### Data on Mg2ZnO3 (I4/mmm): biaxial strain in the (001) plane and the resulting minimum direct gap

Runs with PBEsol in Quantum ESPRESSO are used to find the biaxial strain in the (001) plane at which Mg2ZnO3 (I4/mmm) has a minimum direct gap of 3.243 eV, to within 0.009 eV. Calculations are available only at the following settings: 0, +0.75, +1.5 and +2.25 %.

At +0.75 %, the first run yields 3.301 eV. That exceeds the target, but one point alone does not indicate which way to go. A second run at +2.25 % gives 3.187 eV. A linear estimate from the last two runs puts the target at about +1.51 %. The closest setting available is +1.5 %, and it gives 3.245 eV. That is close enough to 3.243 eV, and no further runs are made. In total three runs were needed.